At which biaxial strain in the (001) plane does the Debye temperature of BAs (zinc blende) come to 663.7 K, within 0.8 K? The following runs with PBEsol in Quantum ESPRESSO 7.5 settle this. Calculations are available only at the following settings: 0, +0.75, +1.5 and +2.25 %.

Our first setting is 0 %. The result is 679.7 K. With the first result too high and the first setting already at the edge of the range, there is only one direction left to search. Running +0.75 % next gives 674.7 K. From a straight line through the last two points, the target should lie near +2.40 %. The nearest setting we can use is +2.25 %, and it gives 663.7 K. With that, the target is reached within the tolerance and the workflow stops.